Using HSEsol in VASP, we calculate the effective hole mass of 11 crystals of three elements one by one until one reaches 0.23 mₑ within 0.02 mₑ.

The table lists the minimum direct gap of each candidate as obtained in earlier calculations.

| candidate | structure | minimum direct gap (eV) |
|---|---|---|
| LiGaS2 | I-42d | 4.26 |
| ZnBeS2 | Pmc2_1 | 4.44 |
| ZnBeTe2 | Pmc2_1 | 2.65 |
| Zn3HgSe4 | P-4m2 | 1.45 |
| CsNa2As | Heusler | 1.27 |
| YGaO3 | R3c | 5.93 |
| CsNa2Sb | Heusler | 1.42 |
| CsNa2P | Heusler | 1.69 |
| CsNa2Bi | Heusler | 0.60 |
| TiNiGe | half-Heusler | 1.85 |
| GaAuS2 | I-42d | 1.01 |

Among crystals of three elements, a larger minimum direct gap has mostly gone with a larger effective hole mass in earlier results, and the choice follows this. The first candidate is CsNa2P, with an effective hole mass of 0.33 mₑ. Above target. The next candidate, CsNa2Sb, has a smaller minimum direct gap of 1.42 eV and gives 0.25 mₑ. This crystal is therefore the one looked for. Search complete after two runs.